This search concerns TiSe2 (CdI2 type). We want the share of Ti replaced by Zr at which its density of states near the Fermi level is 0.32 states/eV per atom, within 0.01 states/eV per atom. All runs use rev-vdW-DF2 in Quantum ESPRESSO 7.5. Only the settings 0, 25, 50 and 75 % can be used for the runs.

We start at 0 %. The result is 0.34 states/eV per atom. The first setting was at the edge of the range. Its result is too high. The remaining settings all lie on one side of it. Next comes 25 %, which gives 0.32 states/eV per atom. That meets the target of 0.32 states/eV per atom. No more runs are needed.